For GeSnO4 (P2/c), the in-plane stress is to be brought to 3.6 GPa, within 0.7 GPa, by choice of biaxial strain in the (001) plane. Each run is a calculation with WC in SIESTA. Only the following settings are available for calculation: -2, -1, +1 and +2 %.

A first calculation at −2 % returns −7.3 GPa.
The value so far is too low. Since more stretching needs more tensile stress, the next run uses −1 %. It gives −3.4 GPa.
The linear estimate from the last two runs is about +0.8 %. The next run is at the nearest setting, +1 %, and gives 3.3 GPa.
The deviation from the target 3.6 GPa is within the tolerance. The search ends here.